The task is to find the thickness of a film with (10-10) faces at which the surface energy of MnBi (NiAs type) reaches 0.619 J/m², within 0.005 J/m². Calculations with MACE-MPA-0 in MACE answer it. Settings are fixed in advance. They are 3.7, 7.5, 11.2 and 14.9 Å, and runs are possible at these only.

At 14.9 Å, the first calculation gives 0.725 J/m². Run one sat at the edge of the available settings. It came out too high. The remaining candidates all lie on one side. Next is 7.5 Å. Its value is 0.703 J/m². The last step closed part of the gap. Going further, to 3.7 Å, gives 0.616 J/m². The target is met. The search ends here, after three runs.